For YScAl2N4 (Pmm2), the goal is a band gap of 0.68 eV within 0.01 eV, and the strain along [100] under uniaxial stress that gives it is sought through PBE calculations in FLEUR. Relaxation of the crystal structures had been done beforehand with PBEsol. The available settings were limited to -4.5, -3, -1.5 and 0 %.

At 0 %, the first run yields 0.80 eV. Starting at the edge of the range produced a result that was too high. The search therefore continues on the one remaining side with −3 %, for which the calculation gives 0.73 eV. The last two runs, joined by a straight line, point to about −5.1 %. The run is made at −4.5 %, the nearest available setting, with a result of 0.68 eV. This is within the tolerance, and the search ends after three runs.